Calculations with PBE in Quantum ESPRESSO locate the biaxial strain in the (001) plane at which the density of Al2CuRh (P4mm) comes to 6.593 g/cm³, accepting a deviation of 0.020 g/cm³. We compute this quantity only at -2, -1, 0, +1 and +2 %.

Starting at 0 %, we obtain a value of 6.528 g/cm³. The value so far is too low. Since stretching a crystal usually lowers its density, the next run uses -1 %, which gives 6.605 g/cm³. With this value inside the tolerance around the target of 6.593 g/cm³, the search concludes. By interpolation between the runs, the exact target of 6.593 g/cm³ corresponds to about -0.84 %.